**Which biaxial strain in the (0001) plane gives BaNaVF6 (P312) the wanted in-plane stress**

At which biaxial strain in the (0001) plane does the in-plane stress of BaNaVF6 (P312) reach -0.66 GPa, within 0.06 GPa? PBEsol calculations in VASP answer this. The accessible settings are limited to -1, -0.5, +0.5 and +1 %.

At -0.5 %, the first run yields -0.32 GPa.

The value so far is too high. Since more stretching needs more tensile stress, the next run uses -1 %, which gives -0.65 GPa.

That result meets the target of -0.66 GPa within the tolerance. The search stops after two runs.